Search over shear strain between [110] and [001] for a target mean nearest-neighbour distance of BaHf2PbO6 (P4/mmm)

Calculations with PBEsol in VASP are used to find the shear strain between [110] and [001] at which the mean nearest-neighbour distance of BaHf2PbO6 (P4/mmm) comes to 2.221 Å, within 0.001 Å. For this question, results can be obtained at 0, +2.25, +4.5 and +6.75 % only.

A first run was made at 0 %, giving 2.230 Å. As the value from the first run, made at the edge of the available settings, was too high, only settings on one side are left to be considered. The run with +2.25 % gives 2.226 Å. Drawing a straight line through the last two results gives about +5.1 % for the target. At +4.5 %, the nearest setting available, 2.221 Å was found. As the target is reached within the tolerance, the search is stopped. Three runs were made in all.